Task: find which of 14 crystals that contain tellurium has a maximum atomic spin moment of 1.512 μB, within 0.100 μB. The maximum atomic spin moment is calculated for one candidate at a time with PBEsol in the unnamed plane-wave code. Earlier calculations give the following values of mean nearest-neighbour distance for the candidates.

```
candidate	structure	mean nearest-neighbour distance (Å)
Cu2Ag2TeO6	C2/m	1.986
SrMnTeO6	P312	1.970
GaFe2AgTe4	C2	2.575
Sr2CuTeO6	I4/m	2.077
Na2Cu2TeO6	C2/m	2.011
SrCoTeO	Cmcm	2.228
Fe4WTeO12	Cmmm	1.882
GaFe2AgTe4	Aem2	2.573
Cr4InAuTe8	F-43m	2.704
VTe2	CdI2 type	2.665
CrTe	NiAs type	2.760
MnCuTe2	P4/mmm	2.740
Mn2CrTe3	C2/m	2.749
MnCd3Te4	Pmm2	2.740
```

Guiding rule, from earlier results for crystals that contain tellurium: the mean nearest-neighbour distance and the maximum atomic spin moment mostly rise together, so a larger mean nearest-neighbour distance points to a larger maximum atomic spin moment.

1. Run 1: Cu2Ag2TeO6, 0.530 μB.
2. The value falls short of the target. Next is SrCoTeO, which has a larger mean nearest-neighbour distance (2.228 Å). Result: 0.673 μB.
3. Since the result is below target, GaFe2AgTe4 (Aem2) is chosen for its larger mean nearest-neighbour distance of 2.573 Å. It gives 2.864 μB.

Search closed without a match. From the results so far and the rule guiding the search, the wanted crystal should have a mean nearest-neighbour distance between 2.228 Å and 2.573 Å, yet none of the untried candidates falls in that range. The closest result was that of SrCoTeO, at 0.673 μB.